To find the share of N replaced by C that brings the lattice parameter a of ZrN (rock salt) to 4.657 Å (tolerance 0.006 Å), we ran a series of PET-OMAD-S calculations in UPET. Within this study, runs can be made at 0, 12.5, 50, 87.5 and 100 % and at no other setting.

The first run, at 50 %, gives 4.608 Å. The value falls short of the target, and with a single run the direction is unknown. At 100 %, a second calculation gives 4.668 Å. From a straight line through the two most recent points, the target lies at roughly 91 %. At 87.5 %, the closest setting available, we obtain 4.654 Å. No further settings were tried, as this value falls within the tolerance. The search thus required three runs.